The question here is which biaxial strain in the (001) plane brings the band gap of Ge2SiN4 (I-42d) to 2.591 eV, with a tolerance of 0.020 eV. The runs were done with PBEsol in VASP 6.6.1. Only the settings -3.6, -2.4, -1.2 and 0 % are available for runs.

The search begins with a run at -1.2 %, which gives 2.757 eV. The value is above the target. Since one run gives no direction, we try -2.4 % next, which gives 2.897 eV. A linear estimate from the last two runs puts the target near +0.2 %. We run at 0 %, the closest setting available, and get 2.596 eV. The result lies within the tolerance, and the search is done after three runs.